**Finding the share of Se replaced by N at which ScSe (rock salt) attains a chosen volume per atom**

This section concerns the share of Se replaced by N needed for the volume per atom of ScSe (rock salt) to reach 19.374 Å³, within a tolerance of 0.400 Å³. I ran PBEsol calculations in Quantum ESPRESSO 7.5 at successive settings. Calculations can be carried out only at the following settings: 0, 25, 50, 75 and 100 %.

The first run, at 25 %, gave 17.621 Å³.

The result is too low, but one point cannot show the direction of change, so I added a run at 50 %. This gave 15.535 Å³.

A linear estimate from the last two runs places the target near 4 %. I therefore ran at 0 %, the closest setting available, and obtained 19.605 Å³.

With this value inside the tolerance, I stopped the search after three runs in total.